Question: at which share of Se replaced by S does the lattice parameter c of Zn2TeSe (P3m1) reach 6.8053 Å, within 0.0080 Å? We answer it with calculations using PBE in the unnamed code. The available settings are 0, 33.3, 66.7 and 100 %. There are no runs at any other setting.

The first run is at 100 % and gives 6.7548 Å. We started at one end of the settings and landed too low. So the search continues on the only side left, with 66.7 %, giving 6.8042 Å. That meets the target of 6.8053 Å within the tolerance, which ends the search.